Among 13 films with (100) faces, one with a net spin moment per atom of 1.377 μB (tolerance 0.070 μB) is sought. Candidates are calculated one after the other with LDA in SIESTA 5.4.2. Structural relaxation had been done separately, with PBE, prior to the calculations reported here. Earlier calculations provide the density of states near the Fermi level for every candidate, as summarised below.

```
candidate         crystal structure                     film  DOS within 0.2 eV of the Fermi level (states/eV per atom)
Fe2Co3Pt(100)                     –   8 Å, Pt at the surface                                                       1.18
CoRuSi2(100)                   P2_1                    9.2 Å                                                       0.51
Mn2AlAs(100)                   P2_1                   14.1 Å                                                       0.79
Ru3W3Se2O10(100)                  –  10 Å, Se at the surface                                                       0.57
Ni3Pt(100)                     C2/m                    8.5 Å                                                       1.79
MnFe2Co3(100)                     –   8 Å, Mn at the surface                                                       0.98
Ru3W3S2O10(100)                   –   10 Å, S at the surface                                                       0.45
NaMnP(100)                   P4/nmm                    5.6 Å                                                       0.61
Mn2GaSi(100)                 Pmn2_1                    5.8 Å                                                       0.64
Fe2As(100)                   P4/nmm                    9.2 Å                                                       1.02
CaMn5S6(100)                   C2/m                   16.6 Å                                                       0.53
MoO2(100)                  P4_2/mnm                   11.7 Å                                                       0.96
TaVO4(100)                     Cmmm                    9.9 Å                                                       0.42
```

For films with (100) faces, previous results indicate that the net spin moment per atom is mostly larger where the density of states near the Fermi level is higher. This trend is used to choose candidates. The search begins with Fe2Co3Pt(100). Its calculated net spin moment per atom is 1.846 μB. This is too high, so a crystal with a lower density of states near the Fermi level is next: MoO2(100), whose density of states near the Fermi level is 0.96 states/eV per atom. It gives 0.336 μB. A straight line through the last two results places the target at a density of states near the Fermi level of about 1.11 states/eV per atom. The closest remaining candidate is Fe2As(100) (1.02 states/eV per atom), which gives 1.376 μB. Since this is within the tolerance of the target, no further crystals need to be examined.